Using PBE in CP2K, I calculate the ionisation energy of one candidate at a time until one of 8 films that contain carbon reaches 2.17 eV, within 0.20 eV. For the structures themselves I relied on a prior relaxation with r2SCAN.

I start from the band gap of each candidate, known from earlier calculations:

```
candidate       crystal structure    film  band gap (eV)
Rb2PdC2(11-20)              P-3m1   8.0 Å            0.7
BaCSNCl(010)               P2_1/m   4.6 Å            4.2
Na2PdC2(11-20)              P-3m1   8.9 Å            0.6
Rb2PtC2(11-20)              P-3m1   8.2 Å            0.4
KSrCO3F(11-20)              P-6m2  10.5 Å            3.6
MgC2(001)                  I4/mmm  14.1 Å            2.2
Ag2CO3(001)                P2_1/m  14.8 Å            0.8
KCSN(010)                    Pbcm   6.6 Å            4.4
```

Earlier results for films that contain carbon show that those with a larger band gap mostly have a higher ionisation energy. I use this to guide my choice. First I calculate BaCSNCl(010), which gives 6.44 eV. The result lies above the target. Next I take Rb2PtC2(11-20), with a smaller band gap of 0.4 eV, and obtain 2.30 eV. I have found a match: Rb2PtC2(11-20) gives 2.30 eV, which meets the target. This took two runs.